Among 9 films with (110) faces, we look for one with a minimum direct gap of 1.21 eV within 0.10 eV, calculating candidates one at a time with PBEsol in the unnamed plane-wave code.

Previously calculated mean nearest-neighbour distances of the candidates are given in the table below.

```
candidate	crystal structure	film	mean nearest-neighbour distance (Å)
CaS(110)	rock salt	10.0 Å	2.7470
ScAlN2(110)	P4/mmm	17.2 Å	2.0978
ThBaTe4(110)	C2/m	11.4 Å	3.0605
CdF2(110)	fluorite	21.0 Å	2.3061
ThSiO4(110)	I4_1/amd	12.6 Å	1.7584
LiGe2N3(110)	Cmc2_1	14.3 Å	1.8467
MgZnO2(110)	P4/mmm	8.5 Å	2.1069
TaAgS3(110)	Cmcm	9.7 Å	2.4270
Pb2SeS(110)	P2/m	3.7 Å	2.6734
```

Earlier results for films with (110) faces show that those with a larger mean nearest-neighbour distance mostly have a smaller minimum direct gap, which guides the choice.

For the first candidate, LiGe2N3(110), the minimum direct gap is 2.57 eV. The value exceeds the target, so CdF2(110), with a larger mean nearest-neighbour distance of 2.3061 Å, comes next and gives 3.00 eV. Against the rule of thumb, CdF2(110) moved the result away from the target. The mean nearest-neighbour distance is evidently not the only factor, and the search goes on. Being too high, the result calls for a larger mean nearest-neighbour distance. CaS(110), with 2.7470 Å, gives 1.87 eV. A straight line through the last two results puts the target at a mean nearest-neighbour distance of about 3.0045 Å. Of those left, ThBaTe4(110) (3.0605 Å) comes nearest and gives 1.19 eV. ThBaTe4(110) gives 1.19 eV, which meets the target of 1.21 eV after four runs.